The aim is to find the biaxial strain in the (0001) plane for which WSeS (P6_3mc) has a mean nearest-neighbour distance of 2.4578 Å, with a tolerance of 0.0010 Å. Each run is a calculation with PBE+D3(BJ) in the unnamed code. Results can be looked up for the settings -2, -1, 0, +1 and +2 %, but not for any intermediate setting.

Starting at 0 %, we obtain 2.4515 Å. The value so far is too low. Since stretching a crystal usually moves its atoms apart, the next run moves to +2 %, which gives 2.4648 Å. From a linear estimate based on the last two runs, the target should lie at about +0.9 %. Running at +1 %, the closest available setting, gives 2.4580 Å. Since this is within the tolerance, the search is complete.